We look for the strain along [010] under uniaxial stress at which NbRh (Pmma) has a volume per atom of 15.66 Å³, within 0.01 Å³. The runs use r2SCAN in VASP 6.6.1. The available settings are -2, -1, 0, +1 and +2 %. No other settings can be run.

The first run, at 0 %, gives 15.73 Å³. So far the result is too high. We know that stretching a crystal usually gives it more volume. This points to -2 %, which gives 15.58 Å³. A straight line through the last two runs reaches the target near -0.9 %. The closest available setting is -1 %, which gives 15.66 Å³. The value is close enough. The search ends after three runs.